## The search for a specified electronic permittivity among crystals of three elements

Among 15 crystals of three elements, we seek one with an electronic permittivity of 3.66 (within 0.20). Candidates are calculated singly, with PBEsol in the unnamed plane-wave code, until one meets this.

Earlier calculations give the minimum direct gap for every candidate, as set out in the following table.

| candidate | structure | minimum direct gap (eV) |
|---|---|---|
| LiScO2 | R-3m | 3.8 |
| ZnBeTe2 | Pmc2_1 | 1.9 |
| SiSnC2 | P3m1 | 2.3 |
| WPb2O5 | C2/m | 3.1 |
| CuPN2 | I-42d | 2.0 |
| RbBrO3 | R3m | 3.8 |
| ZrHf3O8 | P-4m2 | 4.3 |
| MgCdTe2 | Pmc2_1 | 1.5 |
| LiInSe2 | I-42d | 1.6 |
| LuYF6 | P2/m | 7.0 |
| WTeO6 | R-3 | 2.4 |
| SrZnF4 | Cmc2_1 | 4.7 |
| Sc2BiF9 | Cmmm | 4.6 |
| CaSiF6 | Fm-3m | 7.5 |
| Al4AsP3 | Amm2 | 1.3 |

Within crystals of three elements, earlier calculations suggest that a larger minimum direct gap usually comes with a lower electronic permittivity. That tendency guides which candidate is tried next.

We start with SiSnC2. Its electronic permittivity is 8.34. As the result lies above the target, the next choice is LuYF6, with a larger minimum direct gap of 7.0 eV. It gives 2.45. Since the value falls short of the target, the next candidate should have a smaller minimum direct gap. This is SrZnF4, at 4.7 eV, which yields 2.44. With SrZnF4 the value moved in the wrong direction, which shows that minimum direct gap does not decide everything. The search continues. As the result lies below the target, the next choice is LiScO2, with a smaller minimum direct gap of 3.8 eV. It gives 3.76. This crystal is therefore the one we were looking for, and no further candidates need checking.